The pressure at which CoGe (P2_13) attains a lattice parameter a of 4.5388 Å, within 0.0030 Å, is sought through calculations with LDA in VASP 6.6.1. The runs are restricted to 0, 2, 4, 6 and 8 GPa.

At 2 GPa the result is 4.5293 Å. The value so far is too low. Since pressure usually shortens the lattice parameters, the next run uses 0 GPa, which gives 4.5443 Å. The target of 4.5388 Å falls between the results of the neighbouring settings 0 GPa and 2 GPa, and the search ends without a setting that meets it. Linear interpolation suggests about 0.7 GPa. Of the two, 0 GPa is closer, with 4.5443 Å.